Selecting from crystals of space group P-1 on the basis of volume per atom

One at a time, 13 crystals of space group P-1 are calculated with PET-MAD-S 1.6 in UPET 0.3.1 until one shows a volume per atom of 13.5 Å³, within 0.9 Å³. The following table gives the known mean atomic mass of each candidate.

| candidate | mean atomic mass (u) |
|---|---|
| TaVCdO6 | 49 |
| RbCdGeAs2 | 84 |
| LuV4AgO12 | 38 |
| Ca4ZrHf3Te12 | 116 |
| AlCuPt2F12 | 44 |
| HfNF | 70 |
| Sn2Sb2Te5 | 124 |
| Na4SnO4 | 31 |
| TaNbMo2As4 | 96 |
| Cs2SiTe4 | 115 |
| V2O5 | 26 |
| KTlAs2F12 | 39 |
| Ta2NbWS8 | 75 |

Among crystals of space group P-1, a higher mean atomic mass has mostly gone with a larger volume per atom in earlier results, and this guides the search. Calculated first, LuV4AgO12 gives 14.9 Å³. That is too high, so a crystal with a lower mean atomic mass comes next: Na4SnO4, whose mean atomic mass is 31 u. It gives 14.8 Å³. With the result above the target, V2O5 is chosen for its lower mean atomic mass of 26 u. It gives 13.2 Å³. Since this is within the tolerance of the target value, this crystal is the one that was looked for, found after three runs.